# Strain along [010] under uniaxial stress as a means of adjusting the mean nearest-neighbour distance of Mo4Te4Se3S (Pm)

We searched for the strain along [010] under uniaxial stress at which the mean nearest-neighbour distance of Mo4Te4Se3S (Pm) equals 2.5673 Å to within 0.0005 Å. All runs used r2SCAN+rVV10 as implemented in VASP 6.6.1. Calculations are available only at -2.4, -1.6, -0.8 and 0 %.

The first run, at −2.4 %, gave 2.5604 Å. So far the result is too low. It is known that stretching a crystal usually moves its atoms apart. The search therefore moves to −1.6 %. There the value is 2.5642 Å.

A linear estimate from the last two runs places the target near −0.95 %. We used the nearest available setting, −0.8 %, and obtained 2.5675 Å. This lies within the tolerance of the target value. No further runs are needed.